I tried to identify which of 9 crystals of space group P-4m2 has an elastic constant C12 matching 61.8 GPa within 2.0 GPa. For this I ran AM05 calculations in SIESTA, one candidate at a time. The table below lists the formation energy of each candidate, taken from earlier calculations.

```
candidate	formation energy (eV/atom)
NaLiHgTe2	-0.58
Rb3K3Cu2O2	-0.34
GaBN2	-0.78
Zn2SeS	-0.70
KMgScN2	-0.96
Rb3K3Ag2O2	-0.56
Hg2SeS	-0.35
Mg2SeS	-1.31
YGaN2	-0.97
```

I chose the next candidate based on earlier results for crystals of space group P-4m2, where a higher formation energy usually comes with a lower elastic constant C12.

1. I started with YGaN2, which gave 65.7 GPa.
2. The value was too high. I therefore picked KMgScN2, with a higher formation energy of -0.96 eV/atom, and got 60.4 GPa.

This crystal is the one I was looking for, so the search ended there.